For CaBHO3 (P2_1/c), we want the biaxial strain in the (001) plane that gives an in-plane stress of 1.26 GPa within 0.30 GPa. Calculations with PBE in VASP settle this. Runs are possible only at the following settings: -2, -1, +1 and +2 %.

At +2 %, the first result is 2.53 GPa. Because more stretching needs more tensile stress, a value that is too high calls for -1 % next. This run gives -1.29 GPa. From the last two runs, a linear estimate places the target at about +1.0 %. At +1 %, the nearest available setting, we obtain 1.27 GPa. This result is close enough to 1.26 GPa, so we stop here.